A sequence of runs with PBEsol+SOC in FLEUR MaX-R8.1 is carried out to identify the biaxial strain in its plane at which the band gap of GaInS2 (single layer) equals 1.825 eV within 0.020 eV. The calculations were carried out on structures that had already been relaxed with PBEsol. The settings considered here are restricted to -1, -0.5, 0, +0.5 and +1 %.

The search is begun at -1 %, where 2.239 eV is found. Since the result at the outermost setting already exceeded the target, only settings on one side were left. The calculation was then repeated with -0.5 %, which gave 2.139 eV. From a straight line through the two most recent results, the target is expected at about +1.07 %. The run is made at +1 %, the nearest available setting, and gives 1.833 eV. The result is therefore sufficiently close to the target of 1.825 eV, and no further runs were needed.